## Ba2ZrPbO6 (Fm-3m): determination of the biaxial strain in the (111) plane required for a specified mean nearest-neighbour distance

The task is to find the biaxial strain in the (111) plane at which the mean nearest-neighbour distance of Ba2ZrPbO6 (Fm-3m) reaches 2.2688 Å, to within 0.0010 Å. Calculations with PBEsol in VASP are used to answer it. For this study, calculations are possible at -1.5, -0.75, 0, +0.75 and +1.5 % and at no other setting.

Starting at 0 %, the value obtained is 2.2625 Å. It is known that stretching a crystal usually moves its atoms apart. As the present value is too low, the next run uses +1.5 %, which returns 2.2688 Å. This meets the target of 2.2688 Å within tolerance. The search is complete after two runs.